The target is a c-axis lattice thermal conductivity at 300 K of 18 W/(m K) ± 1 W/(m K). Among 13 crystals that contain indium, candidates are calculated one by one using PBEsol (unnamed code). Previously calculated transverse speeds of sound for all candidates are as follows.

| candidate | transverse speed of sound (km/s) |
|---|---|
| Ga5InAs6 (P3m1) | 2.6 |
| Ga3In2Sb5 (R3m) | 2.1 |
| AlGaIn2O6 (P-6m2) | 3.6 |
| In6Sb2AsP3 (P3m1) | 2.1 |
| Ga3In5Sb8 (I-4m2) | 2.0 |
| InCuSe2 (I-42d) | 2.0 |
| AlGa3InSb5 (R3m) | 2.2 |
| Zn2GaIn3O8 (R-3m) | 3.1 |
| Ga4In2Sb3As3 (P3m1) | 2.3 |
| AlGa3InAs5 (R3m) | 2.7 |
| GaIn2SbAs2 (I-4m2) | 2.1 |
| GaIn6P7 (R3m) | 2.7 |
| ScInO3 (R32) | 3.5 |

The selection is guided by earlier results for crystals that contain indium: in these, transverse speed of sound and c-axis lattice thermal conductivity at 300 K mostly increase together. The first candidate, Zn2GaIn3O8, gives a c-axis lattice thermal conductivity at 300 K of 14 W/(m K). The result is too low. Next is a crystal with a higher transverse speed of sound: ScInO3, with 3.5 km/s. It gives 9 W/(m K). The rule of thumb fails for ScInO3, showing that transverse speed of sound is an incomplete guide. Further candidates are evaluated. As the value fell short of the target, AlGaIn2O6, whose transverse speed of sound is higher at 3.6 km/s, was calculated next and gave 17 W/(m K). This is the crystal that was sought, and the search ends.